Using VASP with r2SCAN, I looked for the share of Te replaced by S at which the volume per atom of Cd4Te3Se (Amm2) came to 27.6 Å³, allowing a deviation of 0.5 Å³. The set of settings open to calculation was 0, 33.3, 66.7 and 100 %, and nothing else.

At 33.3 %, the first result was 31.1 Å³.

The value was above the target, but a single run gave no direction, so I tried 0 % as well. That gave 33.6 Å³.

From a linear estimate based on the last two runs, the target lay at about 80 %. I used 66.7 %, the nearest setting available, and got 28.6 Å³.

That moved in the right direction but fell short, so I went further, to 100 %, which gave 26.3 Å³.

I stopped once it was clear that no setting would work. 66.7 % and 100 % are neighbours, and their results enclosed 27.6 Å³, but neither came within the tolerance. A straight line through the two results crosses the target at about 81 %. The closest actual result was 28.6 Å³, for 66.7 %.